The task is to locate the share of Si replaced by Ge for which the volume per atom of TiSi2 (Fddd) equals 15.044 Å³, with a tolerance of 0.080 Å³. All runs use PBEsol in GPAW. Runs can be carried out at 0, 25, 50, 75 and 100 %, and at no other settings.

At 0 %, the initial calculation yields 13.843 Å³.
Because the opening run at the extreme end of the range already produced a value below the target, the search could move in one direction only. At 25 % the result was 14.259 Å³.
A linear estimate based on the last two results gives about 72 %. At 75 %, the nearest available setting, the value is 15.093 Å³.
Since the target of 15.044 Å³ is met within the tolerance, the search stops here.